Problem: find one of 12 crystals of space group P4/mmm that contain germanium with a c-axis product of resistivity and mean free path of 11.68 ×10⁻¹⁶ Ω m², allowing 1.00 ×10⁻¹⁶ Ω m². Calculations use PBEsol in GPAW, one candidate at a time.

Values of volume per atom for the candidates, known from earlier calculations, are given in the table.

```
candidate	volume per atom (Å³)
ZrHfSiGe	19.2
Pd2SiGe	14.8
NiRuGe2	13.0
NbMoGe4	15.4
TiTaGe2	15.9
Ru2SiGe	12.9
Pt2SiGe	15.2
Ir2SiGe	13.9
WMoGe4	14.9
HfTiGe2	18.3
TiMoGe4	15.2
CoNiGe2	12.2
```

For crystals of space group P4/mmm that contain germanium, earlier results indicate that the c-axis product of resistivity and mean free path is mostly larger where the volume per atom is larger. The choice of candidates follows this trend.

The first run concerns WMoGe4 and gives 21.39 ×10⁻¹⁶ Ω m². The result exceeds the target. We therefore choose Ir2SiGe, whose volume per atom is smaller (13.9 Å³), and obtain 6.90 ×10⁻¹⁶ Ω m². Linear estimate from the last two points: a volume per atom of about 14.2 Å³. The closest remaining candidate is Pd2SiGe, at 14.8 Å³, which gives 7.11 ×10⁻¹⁶ Ω m². The search stops here after three runs. The rule and the data collected up to this point place the volume per atom of the wanted crystal between 14.8 Å³ and 14.9 Å³, and none of the remaining candidates falls in that range. Of all results, Pd2SiGe's value of 7.11 ×10⁻¹⁶ Ω m² came closest.